Search among crystals that contain arsenic by maximum zone-centre phonon frequency without LO shift

This section searches 10 crystals that contain arsenic for one with a maximum zone-centre phonon frequency without LO shift of 271.7 cm⁻¹, within 20.0 cm⁻¹, calculating one candidate at a time with r2SCAN+D3(BJ)-ATM in the unnamed plane-wave code. For each candidate, the table gives the known mean atomic mass.

| candidate | structure | mean atomic mass (u) |
|---|---|---|
| AlAs | wurtzite | 51.0 |
| GaIn3BiAs3 | Amm2 | 106.0 |
| CaGaAsO | P6_3mc | 50.2 |
| AlIn5Sb4As2 | Cm | 103.2 |
| Al3AsP2 | P3m1 | 36.3 |
| InAs | wurtzite | 94.9 |
| Ca2AsH3O6 | P-62m | 21.2 |
| GaIn3SbAs3 | Amm2 | 95.1 |
| Ga3AsP2 | Imm2 | 57.7 |
| GaAs | wurtzite | 72.3 |

Among crystals that contain arsenic, a higher mean atomic mass has mostly gone with a lower maximum zone-centre phonon frequency without LO shift in earlier results, and the search uses this as a guide.

The first candidate is Al3AsP2, with a maximum zone-centre phonon frequency without LO shift of 448.6 cm⁻¹. This is too high, so a crystal with a higher mean atomic mass comes next: CaGaAsO, whose mean atomic mass is 50.2 u. It gives 646.5 cm⁻¹. For CaGaAsO, the value moved the wrong way despite the mean atomic mass, which shows that the mean atomic mass does not decide everything. The search continues from here. Since the result is too high, the next candidate has a higher mean atomic mass. Ga3AsP2, with 57.7 u, gives 381.0 cm⁻¹. For GaAs, chosen for its higher mean atomic mass of 72.3 u after a result that was too high, the calculation gives 269.6 cm⁻¹. The target is met by GaAs, at 269.6 cm⁻¹.